Finding the biaxial strain in the (001) plane at which AlGa2InPN3 (Pm) has the volume per atom we want

Here is the question. At which biaxial strain in the (001) plane does the volume per atom of AlGa2InPN3 (Pm) reach 13.70 Å³, within 0.03 Å³? We answer it with r2SCAN calculations in the unnamed plane-wave code. There are runs at -3, -2, -1 and 0 %. Those are the only settings we can use.

The search begins at 0 %, which gives 14.21 Å³. Right now we are too high. From physics, stretching a crystal usually gives it more volume. So the next run should use -2 %. That run gives 13.85 Å³.

A linear estimate from the last two points puts the target near -2.8 %. We run at -3 %, the closest available setting. That gives 13.69 Å³. That is close enough to the target. The search took three runs.